Which of the crystals that contain selenium has the wanted effective electron mass

Which crystal, of 9 crystals that contain selenium, reaches an effective electron mass of 0.21 mₑ, within 0.01 mₑ? Candidates are calculated singly with PBE+D3 in GPAW 26.7.0. Structures had been relaxed with PBE+D3(BJ) before these calculations. Known values of the minimum direct gap, from earlier calculations:

| candidate | structure | minimum direct gap (eV) |
|---|---|---|
| Sn3Se5S | R3 | 0.76 |
| Ga6Se5S | Cm | 0.88 |
| Ga2TeSe | P3m1 | 0.32 |
| In6Se5S | Cm | 0.39 |
| In4Se3S | Cm | 0.43 |
| As2Se3 | C2/m | 0.66 |
| GaIn2Se2S | Cm | 0.41 |
| In2SeS | R3m | 0.55 |
| Ga3InTeSe3 | P3m1 | 0.38 |

For crystals that contain selenium, earlier results link a larger minimum direct gap to a larger effective electron mass in most cases, which helps pick the next candidate.

First: Sn3Se5S. Result: 0.28 mₑ. The last result is too high. A smaller minimum direct gap points to As2Se3 (0.66 eV), which gives 0.21 mₑ. This is the crystal that was looked for, so the search ends.